The question is which of 10 crystals of space group C2/c reaches a density of states near the Fermi level of 0.875 states/eV per atom, to within 0.030 states/eV per atom. Each candidate is calculated in turn using r2SCAN in VASP. The volume per atom of each candidate is known from earlier calculations and is listed in the table below.

| candidate | volume per atom (Å³) |
|---|---|
| CoPd3 | 14.302 |
| MgZn2 | 16.250 |
| SiGe | 21.334 |
| BaN2 | 18.420 |
| Sr2InPd2 | 25.782 |
| TiSiGe | 14.934 |
| In2AuSn2 | 24.974 |
| NiPd3 | 14.159 |
| RhRu2 | 13.600 |
| SiSn | 26.821 |

The next candidate was chosen using a trend from earlier results for crystals of space group C2/c: a larger volume per atom mostly goes with a lower density of states near the Fermi level. Starting with TiSiGe, the calculated density of states near the Fermi level is 0.338 states/eV per atom. Because this is too low, we move to a smaller volume per atom and calculate RhRu2, whose volume per atom is 13.600 Å³. This gives 0.855 states/eV per atom. The result matches the target of 0.875 states/eV per atom within the tolerance, so this crystal is the one sought.